At which pressure does the minimum optical phonon frequency of K3Bi (Fm-3m) reach 67.3 cm⁻¹, within 0.6 cm⁻¹? Calculations with PBEsol in VASP 6.6.1 are used to find out. No setting other than 0, 0.5, 1 and 1.5 GPa is available for a run.

A first calculation at 1 GPa yields 64.8 cm⁻¹. This is too low, and one run does not show which direction to take. A second run at 0 GPa gives 55.7 cm⁻¹. The last two runs, joined by a straight line, meet the target near 1.27 GPa. Of the available settings, 1.5 GPa is closest. It gives 67.4 cm⁻¹. The search ends here, after three runs. The result is within the tolerance.

The runs described above are listed below in the order in which they were made.

| pressure (GPa) | min. optical phonon at Γ (cm⁻¹) |
|---|---|
| 1 | 64.8 |
| 0 | 55.7 |
| 1.5 | 67.4 |